## Which of the crystals that contain lutetium reaches the wanted bulk modulus

Target: a bulk modulus of 201.61 GPa ± 2.00 GPa, among 9 crystals that contain lutetium. Each bulk modulus is calculated individually with PET-OMAD-S in UPET 0.3.1. Known values of volume per atom from earlier calculations are collected here for all candidates.

| candidate | volume per atom (Å³) |
|---|---|
| LuBi2IO4 (P4/mmm) | 17.8 |
| LuBi2ClO4 (P4/mmm) | 16.3 |
| Lu3YNi4Sb4 (P-43m) | 20.1 |
| LuPO4 (I4_1/amd) | 11.7 |
| LuOF (R-3m) | 12.7 |
| LuBi2BrO4 (P4/mmm) | 16.9 |
| LuCuS2 (P3m1) | 18.7 |
| Lu3InN4 (I4/mmm) | 12.7 |
| LuTiN2 (P4/mmm) | 10.9 |

Previous results for crystals that contain lutetium show volume per atom and bulk modulus moving in opposite directions in most cases, with a larger volume per atom usually paired with a lower bulk modulus. This guides the selection.

For LuBi2BrO4, the first candidate, the calculated bulk modulus is 79.67 GPa. The value falls short. LuTiN2, with a smaller volume per atom of 10.9 Å³, is tried next and gives 202.24 GPa. It is the crystal that was looked for, found after two runs.